We want to find the biaxial strain in the (100) plane at which Si9Ge3N16 (P1) has a mean nearest-neighbour distance of 1.7496 Å, to within 0.0007 Å, using PET-OMat-S calculations in UPET. Calculations are available only at the following settings: -1.5, -1, -0.5 and 0 %.

We begin at 0 % and obtain 1.7510 Å. With the result too high, we can rely on a simple physical fact: stretching a crystal usually moves its atoms apart. The setting that this suggests next is -1 %, and it gives 1.7437 Å.

The runs at -1 % and 0 % fall on either side of the target. A run at -0.5 %, between the two, gives 1.7473 Å. No available setting reaches the target of 1.7496 Å within the tolerance. The neighbouring settings -0.5 % and 0 % give results on either side of the target, but both fall outside it. The closest is 0 %, with 1.7510 Å. A straight line between the two results would reach the target at about -0.19 %.

Each run mentioned above appears in the table that follows, listed in the sequence in which it was made.

| strain (%) | mean nearest-neighbour distance (Å) |
|---|---|
| 0 | 1.7510 |
| -1 | 1.7437 |
| -0.5 | 1.7473 |